Here I try to find, out of 13 crystals of three elements, one whose effective electron mass is 0.383 mₑ within 0.020 mₑ. Each candidate is calculated separately with AM05 in VASP. All structures come from an earlier relaxation with PBE. From earlier calculations, I already have the minimum direct gap for every candidate:

| candidate | structure | minimum direct gap (eV) |
|---|---|---|
| Si2CO6 | C222 | 6.0 |
| ZrSn3S8 | R-3m | 0.7 |
| Si2SnO6 | C222 | 3.2 |
| Hf3TiS8 | P-4m2 | 0.3 |
| Al4GaAs5 | Imm2 | 1.4 |
| Pb3SeS2 | Imm2 | 0.5 |
| ZrSi2O6 | C222 | 5.4 |
| Hf4SeS7 | R3m | 0.5 |
| Ti3N2O3 | Cmc2_1 | 1.8 |
| GeSnO2 | Imma | 2.0 |
| Sc5AlN6 | P31m | 0.7 |
| K2BrCl | P4mm | 4.3 |
| Ge2Sn3O10 | Cmmm | 0.7 |

I chose candidates with this in mind: among crystals of three elements, earlier results show that the effective electron mass is mostly larger where the minimum direct gap is larger.

I start with Ge2Sn3O10, whose effective electron mass comes out at 0.172 mₑ. Since the value is below the target, I choose GeSnO2, whose minimum direct gap is larger at 2.0 eV. Its result is 0.366 mₑ. This is the crystal I was looking for.